Search among crystals that contain lead for a given maximum zone-centre phonon frequency without LO shift

Among 11 crystals that contain lead, one is sought whose maximum zone-centre phonon frequency without LO shift lies within 20 cm⁻¹ of 409 cm⁻¹. Each candidate is calculated in turn with rVV10 in VASP. The candidates and their volume per atom, as obtained in earlier calculations, are set out below.

```
candidate          structure  volume per atom (Å³)
Pb2TeO                 P-4m2                27.692
CdPbSe2               P4/mmm                27.546
TlPbI3      cubic perovskite                49.715
Pb3I5Br                 P3m1                42.017
GePbC2                 P-6m2                19.000
Pb2SO                  P-4m2                23.683
Pb2SeO                 P-4m2                25.067
PbS                rock salt                27.480
SnPbO2                  P4mm                19.592
PbSb2Te2S2              R-3m                30.132
GePbO2                P4/nmm                17.909
```

The choice is guided by earlier results for crystals that contain lead: in most of them, a larger volume per atom is accompanied by a lower maximum zone-centre phonon frequency without LO shift.

CdPbSe2 is calculated first, giving a maximum zone-centre phonon frequency without LO shift of 118 cm⁻¹. Below target. Next: GePbO2, smaller volume per atom (17.909 Å³). Result: 484 cm⁻¹. Joining the two latest results by a straight line places the target near a volume per atom of 19.884 Å³. SnPbO2, with 19.592 Å³, is the nearest remaining candidate and yields 412 cm⁻¹. This crystal is therefore the one sought, and no further candidates are examined.